Let's find which share of Al replaced by Ga brings the volume per atom of Al4SbAs3 (Pmm2) to 24.36 Å³, within 0.01 Å³. The calculations use r2SCAN in GPAW 26.7.0. The set of possible runs is limited to 0, 25, 50, 75 and 100 %.

The first run, at 100 %, gives 24.26 Å³. So the opening run was at the edge of the range, and it gave too low a value. There is no room to go further out, which means every remaining candidate is on one side. We take 75 % next and get 24.27 Å³. We're closer but still short of the target, so we go on to 50 %. That gives 24.36 Å³. That is within the tolerance, so the search ends here, after three runs.